This section finds the pressure at which the volume per atom of NbInS4 (Cmmm) comes to 20.914 Å³, within 0.100 Å³, using calculations with CHGNet 0.3.0 in the chgnet package. Calculations are available only at 0, 2, 4, 6 and 8 GPa.

Starting at 0 GPa, the result is 23.630 Å³.

So far the value is too high. It is known that pressure lowers the volume per atom, and this points to 2 GPa as the next setting. The calculation there gives 22.531 Å³.

The value came closer but not close enough, so the search continues further, at 4 GPa. It gives 21.942 Å³.

By a linear estimate from the last two runs, the target lies at about 7.5 GPa. The closest setting that can be used is 8 GPa, and it gives 20.928 Å³.

The target is reached within the tolerance, and the search finishes here.